Among 15 crystals with the Heusler structure, we search for one with a longitudinal speed of sound of 7.5 km/s, within 0.1 km/s, calculating each candidate in turn with PET-OMat-S in UPET.

The following table collects the volume per atom of each candidate, as known from earlier calculations.

| candidate | volume per atom (Å³) |
|---|---|
| ZrFe2Sn | 15.182 |
| Al2CoNi | 11.867 |
| Ti2PtMo | 15.544 |
| Fe2CoRh | 12.645 |
| Ac2ZnPb | 33.465 |
| TaNbMo2 | 16.897 |
| NaLi2As | 16.642 |
| FeRu2Pb | 15.878 |
| MnAlFe2 | 11.466 |
| MgNi2Sn | 14.645 |
| MgScAg2 | 19.311 |
| VFeRu2 | 13.440 |
| ZnNi2Pb | 14.850 |
| CdCu2Pb | 18.658 |
| LiAl2Rh | 13.704 |

In earlier results for crystals with the Heusler structure, candidates whose volume per atom is larger mostly have a longitudinal speed of sound that is lower. This guides which one the search tries. The search starts with LiAl2Rh. Its longitudinal speed of sound is 6.1 km/s. That is too low, so we pick a crystal with a smaller volume per atom: Al2CoNi, with 11.867 Å³. It gives 6.4 km/s. Since the value lies below the target, we choose MnAlFe2 for its smaller volume per atom, 11.466 Å³. Its result is 7.5 km/s. This crystal fits the target, and the search finishes after three runs.